## Search over the biaxial strain in the (0001) plane for a desired volume per atom of Sb2Te3 (R-3m)

We want to find the biaxial strain in the (0001) plane at which Sb2Te3 (R-3m) has a volume per atom of 31.480 Å³, allowing a tolerance of 0.020 Å³. The calculations use PBE+D3(BJ) in VASP. We were able to run the calculations at -1.5, -1, -0.5 and 0 %, and at no other settings.

The initial setting is −1.5 %, and it gives 31.038 Å³.

With the value too low, the choice of the next setting follows from the fact that stretching a crystal usually gives it more volume. Accordingly, −0.5 % is tried next, and it yields 31.320 Å³.

Drawing a straight line through the two most recent points gives roughly +0.07 % for the target. The closest setting we can use is 0 %, and it yields 31.470 Å³.

This is within the tolerance, and the search ends with three runs in total.